Target: a mean nearest-neighbour distance of 2.3744 Å for MgZnSeS (P3m1), within 0.0010 Å. Setting: thickness of a film with (11-20) faces. Method: PET-MAD-S 1.6 in UPET. Calculations are available only at 6, 8.1, 10.1 and 12.1 Å.

At 6 Å, the result is 2.3548 Å. The search began at an end of the available settings. That result falls short of the target. The next candidate is 8.1 Å, on the only side left. It yields 2.3609 Å. The change was in the right direction but too small. We go further, to 12.1 Å, and obtain 2.3788 Å. The target lies between the results at 8.1 Å and 12.1 Å. The next run, at 10.1 Å, gives 2.3749 Å. It matches the target of 2.3744 Å within the tolerance. No further runs are needed.